Share of Ti replaced by Co as a control on the net spin moment per atom of Ti3InN (Pm-3m)

Which share of Ti replaced by Co gives Ti3InN (Pm-3m) a net spin moment per atom of 0.435 μB, within 0.020 μB? We answer this with PBEsol calculations in VASP. The answer has to come from a fixed set of settings, because runs are possible only at 16.7, 66.7, 83.3 and 100 %.

Our first setting is 100 %. It gives 0.513 μB. Our first choice is the setting at one end of the range, and the result is too high. Only one side is left to search. We continue with 83.3 %, which gives 0.484 μB. The last two runs, joined by a straight line, put the target at about 55 %. We take 66.7 % as the nearest setting and find 0.424 μB. The run at 66.7 % yields 0.424 μB and so meets the target of 0.435 μB.